The search here runs through 15 crystals that contain arsenic, looking for a minimum optical phonon frequency of 26 cm⁻¹ within 2 cm⁻¹. Each candidate is calculated in turn with PBE, using the unnamed plane-wave code. The table below lists the bulk modulus of each candidate, taken from earlier calculations.

```
candidate         bulk modulus (GPa)
Al3As2P (Imm2)                 72.12
Al5Sb2As2P (Cm)                61.22
Li6BiAs (P4/mmm)               32.78
GaIn4As5 (Imm2)                50.28
In4SbAs2P (Cm)                 46.85
Al4As2PN (Cm)                  84.90
In5AsN4 (Imm2)                 98.25
Al2AsP (C2)                    74.70
K2NaAlAs2 (Ibam)               21.70
Ga4SbAs2P (Cm)                 58.44
AlGa2As2N (P3m1)               80.05
GaIn2Sb2As (Cm)                42.81
Al3SbAs2 (Pm)                  59.84
In4As2PN (Cm)                  60.59
GaAs (wurtzite)                59.77
```

Among crystals that contain arsenic, a higher bulk modulus has mostly gone together with a higher minimum optical phonon frequency in earlier results, and that pattern guides the search.

The first candidate is Al4As2PN, and its minimum optical phonon frequency comes out as 77 cm⁻¹. Since the value is above the target, Li6BiAs follows, its bulk modulus of 32.78 GPa being lower. It returns 25 cm⁻¹. This crystal fits, and the search ends here.